# Crystals that contain zirconium and their elastic constants C11: finding a match

We have 16 crystals that contain zirconium and want one whose elastic constant C11 is 84.3 GPa, plus or minus 3.0 GPa. One candidate at a time, we calculate it with PBE+D3(BJ) in VASP. Each candidate's volume per atom is already known from earlier calculations, and the table shows them.

```
candidate         volume per atom (Å³)
ZrHfSn2S8 (P3m1)                22.295
ZrWS4 (P-6m2)                   19.337
Zr2SeS3 (P3m1)                  22.426
ZrPCl (P3m1)                    22.920
ZrTeSe (P3m1)                   26.461
ZrHf3P4I4 (P3m1)                26.131
ZrGeTe (P4/nmm)                 21.116
ZrSnTe (P4/nmm)                 23.737
Zr2HfSeS5 (P3m1)                22.137
ZrHfSe2S2 (P3m1)                22.970
Zr3HfP4I4 (P3m1)                26.260
Zr3HfSe8 (P-3m1)                24.338
ZrPtS4 (P3m1)                   20.362
ZrHfS4 (P-3m1)                  21.643
CeZrS2O2 (R3m)                  18.096
Zr2Se3S (P3m1)                  23.730
```

The choice is guided by earlier results for crystals that contain zirconium, in which a larger volume per atom mostly came with a lower elastic constant C11.

Let's begin with ZrSnTe. Its elastic constant C11 is 151.7 GPa. Too high. We go to a larger volume per atom and take ZrTeSe, whose volume per atom is 26.461 Å³. That gives 82.5 GPa. Since the result is within the tolerance of the target value, this is the crystal we wanted.